Below, the pressure is varied for Au2O3 (Fdd2) until its lattice parameter a lies within 0.002 Å of 10.565 Å. The calculations were done in UPET with PET-OMat-S. Calculations are available only at the following settings: 0, 2, 4 and 6 GPa.

A first calculation at 0 GPa yields 10.606 Å. At this point the result is too high. It is known that pressure usually shortens the lattice parameters. The search therefore continues with 2 GPa, and the value becomes 10.592 Å.

The last two runs, joined by a straight line, point to about 5.9 GPa. The nearest available setting is 6 GPa. It gives 10.564 Å. This meets the target within the tolerance. In total the search took three runs.